### A search among tin vacancies for a crystal with a given defect formation energy

The defect formation energy of 10 tin vacancies is to be calculated with PBE in VASP 6.6.1, one candidate at a time, until one meets 9.906 eV within 0.400 eV.

The table below gives the outward shift of the neighbours of each candidate, taken from earlier calculations.

```
candidate    crystal structure                                      defect  mean outward shift of neighbours (Å)
SiSn3O8                   C2/m  Sn vacancy (site 2 of 2), cell of 35 atoms                                  0.12
Si4Sn                       Cm  Sn vacancy (site 1 of 2), cell of 29 atoms                                 -0.37
AuSn                 NiAs type                Sn vacancy, cell of 31 atoms                                  0.04
Sn                     diamond                Sn vacancy, cell of 31 atoms                                 -0.60
Sn4Pb2Se3S3                 Pm  Sn vacancy (site 4 of 4), cell of 23 atoms                                  0.09
Si4SnC5                    R3m                Sn vacancy, cell of 39 atoms                                 -0.02
Cu2AuSn                   Amm2  Sn vacancy (site 2 of 2), cell of 31 atoms                                 -0.26
BaSnO3        cubic perovskite                Sn vacancy, cell of 39 atoms                                  0.12
HfSi2SnO8                I-4m2                Sn vacancy, cell of 47 atoms                                  0.13
Zn2SiSnO6                   R3                Sn vacancy, cell of 39 atoms                                 -0.03
```

Earlier results for tin vacancies show that those with a larger outward shift of the neighbours mostly have a higher defect formation energy, and this guided the choice of candidates.

The first calculation, for the Sn vacancy in Cu2AuSn, yields 0.486 eV.

With the result too low, the search moves to the Sn vacancy in HfSi2SnO8, whose outward shift of the neighbours of 0.13 Å is larger, and obtains 11.677 eV.

Following a linear estimate of about 0.07 Å for the outward shift of the neighbours, we choose the Sn vacancy in Sn4Pb2Se3S3, the closest remaining candidate at 0.09 Å, and obtain 1.079 eV.

This is too low, so a crystal with a larger outward shift of the neighbours comes next: the Sn vacancy in SiSn3O8, whose outward shift of the neighbours is 0.12 Å. It gives 10.089 eV.

Its value matches the target of 9.906 eV within the tolerance, so this crystal is the one the search was looking for.